# A crystal with a set density among crystals of two elements

Goal: among 11 crystals of two elements, one with a density of 17.48 g/cm³, within 0.20 g/cm³. Candidates run one by one with PBEsol+D3(BJ) in VASP 6.6.1.

Known mean atomic mass of the candidates:

```
candidate	mean atomic mass (u)
SrCl2 (fluorite)	52.8
PdPt (R-3m)	150.8
EuS (rock salt)	92.0
CdSe (rock salt)	95.7
NbAs (I4_1md)	83.9
CoO (I4/mmm)	37.5
ZrSe2 (CdI2 type)	83.1
ZrB2 (P6/mmm)	37.6
ScCd (CsCl type)	78.7
SiF (CsCl type)	23.5
BaS (rock salt)	84.7
```

Earlier results for crystals of two elements show that those with a higher mean atomic mass mostly have a higher density. This guides the choice. Run 1 is CdSe, with density at 7.36 g/cm³. The result is too low, so PdPt follows, its mean atomic mass higher at 150.8 u. Result 17.53 g/cm³. This crystal lies within tolerance of the target, and the search is complete.